Calculations with PET-OMat-S in UPET 0.3.1 were used to find the strain along [11-20] under uniaxial stress that brings the volume per atom of ZrNbO4 (R-3m) to 10.911 Å³ within 0.004 Å³. The computed settings are restricted to -2.25, -1.5, -0.75 and 0 %.

At -1.5 %, the first calculation yields 10.883 Å³.

The value obtained so far is too low, and stretching a crystal usually gives it more volume. The search therefore moved to -0.75 %, where the result is 10.911 Å³.

The deviation from the target of 10.911 Å³ is within the tolerance, and the search ends after two runs.